For Ca2OsH6 (Fm-3m), the maximum zone-centre phonon frequency without LO shift is to be brought to 1919.05 cm⁻¹, within 1.00 cm⁻¹, by choice of biaxial strain in the (110) plane. Each run is a calculation with PBE in SIESTA 5.4.2. Runs can be carried out at -1, 0, +1 and +2 % and at no other setting.

Starting at 0 % gives 1922.23 cm⁻¹.
This is too high. One run does not show which way to go, so a second run is made at -1 %. It gives 1924.08 cm⁻¹.
From the last two runs, a straight line puts the target near +1.7 %. Taking the closest setting, +2 %, gives 1912.70 cm⁻¹.
Target bracketed by 0 % and +2 %. Next run at +1 %: 1917.15 cm⁻¹.
Result: no setting is within the tolerance. The target 1919.05 cm⁻¹ is bracketed by the neighbours 0 % and +1 %, but both miss it. Closest: +1 %, with 1917.15 cm⁻¹. Linear estimate for the target: about +0.6 %.